At which strain along [0001] under uniaxial stress does the minimum direct gap of CdTe (P3_121) come to 0.697 eV, within 0.006 eV? This is determined below with r2SCAN in VASP 6.6.1. The settings considered here are restricted to -1.5, -1, -0.5 and 0 %.

At -1 %, a value of 0.621 eV is obtained. Since the value is too low and the direction of change is not yet known, a second calculation is carried out at -0.5 %, yielding 0.660 eV. From a straight line through the two most recent results, the target is expected at about -0.03 %. The run is made at 0 %, the nearest available setting, and gives 0.700 eV. The target is thus reached within the tolerance, and the search was completed after three runs.